We look among 8 crystals that contain indium for one with a mean nearest-neighbour distance of 2.052 Å, within 0.030 Å. The candidates are calculated one after the other with PBEsol, using VASP. As a guide, the table below shows the mean atomic mass of each candidate, known beforehand.

```
candidate  structure  mean atomic mass (u)
BaIn2P2     P6_3/mmc                    86
Ga4In3As7        R3m                    82
GaInP2          Amm2                    62
Ga2InSb3          R3                   103
GaIn2           Fmmm                   100
Al4InP4N         R3m                    36
Al2In2PN3         Pm                    45
GaIn2N3           Pm                    57
```

For crystals that contain indium, previous results indicate that the mean nearest-neighbour distance is mostly larger where the mean atomic mass is higher. The search makes use of this when choosing the next crystal.

Starting with Ga2InSb3, we obtain a mean nearest-neighbour distance of 2.673 Å.

The result is above the target. We therefore move to a lower mean atomic mass and take GaIn2N3 (57 u), which gives 2.034 Å.

That matches the target, 2.052 Å, and the search ends here.